## Band gap of SiO2 (P3_221) as a function of biaxial strain in the (0001) plane

At which biaxial strain in the (0001) plane does the band gap of SiO2 (P3_221) reach 5.816 eV, within 0.010 eV? Calculations with PBEsol in VASP answer this. The available settings are limited to -2.4, -1.2, 0, +1.2 and +2.4 %.

The search starts at 0 %, which gives 5.696 eV. The value is below the target. To find the direction, a second run is made at +2.4 %, giving 5.584 eV. A linear estimate from the last two results puts the target near −2.6 %. The closest setting is −2.4 %, which gives 5.809 eV. The value is close enough to the target, so no further run is needed. The search took three runs.